At which pressure does the volume per atom of Ni3Si (Cu3Au type) come to 10.007 Å³, within 0.020 Å³? Calculations with r2SCAN in VASP 6.6.1 are used to answer this. The available settings were limited to 0, 2.5, 5 and 10 GPa.

With the setting at 2.5 GPa, the first result is 10.297 Å³. The value so far is too high. Since pressure lowers the volume per atom, the next setting is 5 GPa, which gives 10.196 Å³. The last two runs, joined by a straight line, point to about 9.7 GPa. The run is made at 10 GPa, the nearest available setting, with a result of 10.009 Å³. Here the target of 10.007 Å³ is met within the tolerance, after three runs in total.